The aim was to find the strain along [0001] under uniaxial stress that brings the mean nearest-neighbour distance of Y2ScAlO6 (R-3) to 2.0052 Å, within 0.0006 Å. The calculations used SevenNet-l3i5 in SevenNet 0.13.0. Only the settings -1.6, -0.8, 0, +0.8 and +1.6 % can be computed.

The initial run at 0 % resulted in 2.0082 Å. So far the result is too high. It is known that stretching a crystal usually moves its atoms apart. The search therefore moves to -1.6 %. There the value is 2.0028 Å. Drawing a straight line through the last two results gives about -0.89 % for the target. The closest setting available, -0.8 %, gave 2.0054 Å. This meets the tolerance. In total, the search required three runs.